# Looking through crystals that contain antimony for a given Debye temperature

Among 12 crystals that contain antimony, I searched for one with a Debye temperature of 206.8 K, within 5.0 K. The calculations used SevenNet-0 in SevenNet, one candidate per run. From earlier calculations we have the volume per atom for each candidate:

```
candidate           volume per atom (Å³)
Ga3SbAs2 (P3m1)                   25.678
AlGaInSb3 (P1)                    28.032
NbSb3O10 (Cm)                     14.473
Nb6BiSb (Pm-3)                    19.162
Ga4InSb4P (Cm)                    29.187
Sr4Sb2O (I4/mmm)                  30.859
Al5InSbAs4P (Cm)                  24.838
In6SbAs4P (Cm)                    30.072
Ga3InSb2P2 (Cm)                   26.409
ZnAgSbO4 (I-4)                    17.113
Al2Ga5Sb4As3 (R3m)                27.265
Ga3In3SbAs5 (Pm)                  27.690
```

Earlier results for crystals that contain antimony show that those with a larger volume per atom mostly have a lower Debye temperature. I used that to choose among the candidates. The first candidate is Nb6BiSb. Its Debye temperature comes out as 290.2 K. Too high, so I picked AlGaInSb3, whose volume per atom is larger at 28.032 Å³. Its result is 168.7 K. The linear estimate from the last two results points to a volume per atom near 25.251 Å³. The closest remaining candidate is Al5InSbAs4P, with 24.838 Å³. Its result is 297.4 K. Joining the last two results with a straight line, the target falls at a volume per atom of about 27.086 Å³. Of the remaining crystals, Al2Ga5Sb4As3 is closest, at 27.265 Å³. It gives 221.1 K. From the last two runs, a linear estimate gives a volume per atom of roughly 27.720 Å³. Ga3In3SbAs5 has 27.690 Å³, the nearest of those left. The result is 209.6 K. This is the one. The search among the crystals stops here.